This memo describes a search among 15 crystals of space group Cm for a crystal whose band gap is 1.9 eV, within 0.1 eV. Each candidate is calculated in turn with optB86b-vdW in VASP 6.6.1. Before these calculations, the structures were relaxed with PBEsol.

Each candidate's mean atomic mass is already available and is shown in the table below.

```
candidate	mean atomic mass (u)
AlInO3	38.0
Si2Ge2Sn	64.0
Ga2In4As3P3	76.4
MnCdPI	81.3
Ta3NbO10	56.8
AlGa4InN6	42.1
MgZnCd3Te5	106.5
MgZnPb3Te5	134.9
Ga5InN6	45.6
ZnCd2HgTe4	125.1
HfTi	113.2
TaNb3O10	44.3
ZnSnTe2	109.8
Al4GaInN6	31.4
Al3Ga2InN6	34.9
```

Earlier results for crystals of space group Cm show that those with a higher mean atomic mass mostly have a smaller band gap. This guides the choice of candidates.

We start with ZnSnTe2, which gives 0.0 eV.

The result is below the target. We therefore move to a crystal with a lower mean atomic mass, namely Al4GaInN6 (31.4 u), which gives 2.4 eV.

From the last two results, a straight line reaches the target at a mean atomic mass of roughly 47.7 u. The remaining candidate closest to this is Ga5InN6, at 45.6 u, and it gives 1.2 eV.

A linear estimate puts the target at a mean atomic mass of about 37.3 u. Of the remaining crystals, AlInO3 comes closest with 38.0 u, and its calculation gives 1.8 eV.

This is the crystal the search was looking for.